For 11 films with (11-20) faces, the aim is to find one with an electron affinity of 4.525 eV (tolerance 0.080 eV). The electron affinity was obtained one candidate at a time, using revPBE in VASP 6.6.1. The structures used were not relaxed with the present method but had been relaxed earlier with PBEsol.

For each candidate, band gap is already known from earlier calculations and is listed here:

```
candidate,crystal structure,film,band gap (eV)
ScAlN2(11-20),P3m1,5.0 Å,1.799
AsP(11-20),–,"9 Å, As at the surface",0.195
CdHgTeS(11-20),R3m,8.7 Å,1.218
YNbSN2(11-20),P-6m2,7.3 Å,0.760
GeSn2Te2Se(11-20),P3m1,4.3 Å,0.858
ZrSiC2(11-20),R3m,9.9 Å,0.808
Si2GeSn(11-20),R3m,"8.2 Å, H-capped",1.180
Si2GeC(11-20),R3m,3.5 Å,0.871
GaAlAs2(11-20),R3m,8.0 Å,1.084
GeSn2C(11-20),R3m,5.9 Å,0.192
Al2AsP(11-20),R3m,13.8 Å,0.922
```

Earlier results for films with (11-20) faces indicate that those with a larger band gap mostly have a smaller electron affinity, and the choice was guided by this. For CdHgTeS(11-20), taken as the first candidate, 4.012 eV is obtained. To bring the result up, Al2AsP(11-20) was tried, having a smaller band gap of 0.922 eV. It gives 4.476 eV. This crystal meets the tolerance and is the one that was looked for.